**Finding the share of Al replaced by In at which YAl3N4 (Cmmm) reaches a target density**

Which share of Al replaced by In gives YAl3N4 (Cmmm) a density of 5.62 g/cm³, within 0.10 g/cm³? Runs with PBE in the unnamed plane-wave code are carried out until this is settled. Each run must use one of the following settings: 0, 33.3, 66.7 and 100 %.

A first calculation is made at 66.7 %. The result is 6.78 g/cm³.

Too high so far. To find out which way the value moves, we try 100 % and obtain 7.54 g/cm³.

Since the previous step led away from the target, the next calculation is made at 0 %, with the result 4.62 g/cm³.

The last two runs suggest, by a linear estimate, a setting of about 34 %. The closest one available is 33.3 %, and it yields 5.62 g/cm³.

Since this is within the tolerance, the search is complete.